# The pressure at which GeSnS2 (P4mm) reaches a chosen density

For GeSnS2 (P4mm), the density is to be brought to 4.8 g/cm³, within 0.1 g/cm³, by choosing the pressure. Calculations with rev-vdW-DF2 in VASP at different settings settle the question. Calculations are available only at 0, 2, 4 and 8 GPa, so the answer has to be chosen from among these settings.

A first calculation at 0 GPa yields 4.6 g/cm³. We know that pressure raises the density. With the value so far too low, this tells us to continue with 2 GPa, and that run yields 4.8 g/cm³. With this result inside the tolerance, the search is finished.